This search finds the share of Na replaced by Ag that gives NaAlO2 (R-3m) a band gap of 2.847 eV, within 0.200 eV. Each run is an r2SCAN+D4 calculation in the unnamed code. Only the settings 0, 33.3, 66.7 and 100 % can be computed.

At 100 %, the first run yields 1.438 eV. Since the first run sat at the edge of the available settings and fell short of the target, the search can move in one direction only. 66.7 % comes next and yields 1.963 eV. Drawing a straight line through the last two points puts the target near 11 %. At 0 %, the nearest available setting, the value is 5.991 eV.

The target lies between the results at 0 % and 66.7 %, so the next run is at 33.3 %. It gives 2.858 eV. The result lies close enough to 2.847 eV, within the tolerance, and the search is complete. An interpolation between runs puts the setting for exactly 2.847 eV near 33.7 %.